Which of 14 films that contain antimony has a surface energy of 0.35 J/m², to within 0.02 J/m²? To answer this, the surface energy is calculated with PET-OMat-S in UPET for one candidate at a time.

The mean nearest-neighbour distance of each candidate is known from earlier calculations and is listed below.

| candidate | crystal structure | film | mean nearest-neighbour distance (Å) |
|---|---|---|---|
| Al3GaSb4(11-20) | R3m | 4.4 Å | 2.6411 |
| Ge2BiSbTe5(010) | Cm | 9.1 Å | 2.8462 |
| GaSb(001) | Pa-3 | 3.8 Å | 2.6484 |
| InAu2BiSb2(11-20) | R3m | 7.0 Å | 2.7692 |
| In2SbP(11-20) | P3m1 | 13.3 Å | 2.6417 |
| SnSb(001) | rock salt | 6.2 Å | 2.9427 |
| AuSb2(001) | Pa-3 | 13.3 Å | 2.7517 |
| Ni3Sn2Sb2(001) | C2/m | 10.4 Å | 2.5421 |
| NiAuSb2(11-20) | P-3m1 | 6.3 Å | 2.5987 |
| Al5SbAs3P(11-20) | R3m | 6.1 Å | 2.4534 |
| FeSbTe(001) | P2_1/c | 17.6 Å | 2.5043 |
| InB3Sb2P2(11-20) | R3m | 7.4 Å | 2.1221 |
| InAlSb2(11-20) | R3m | 4.5 Å | 2.6998 |
| LaSb2(110) | Cmce | 6.6 Å | 3.0590 |

Earlier results for films that contain antimony show that those with a larger mean nearest-neighbour distance mostly have a lower surface energy, and this guides the choice of candidates.

Ge2BiSbTe5(010) is calculated first and gives 0.14 J/m².

To raise the result, the search moves to a smaller mean nearest-neighbour distance, selecting NiAuSb2(11-20) (2.5987 Å). The value obtained is 0.66 J/m².

A straight line through the last two results places the target at a mean nearest-neighbour distance of about 2.7462 Å. Of the remaining candidates, AuSb2(001) comes closest, with 2.7517 Å, and gives 0.32 J/m².

Being too low, this value points to a crystal with a smaller mean nearest-neighbour distance. InAlSb2(11-20), with 2.6998 Å, is calculated next and gives 0.36 J/m².

The result matches the target of 0.35 J/m², so this crystal is the one sought.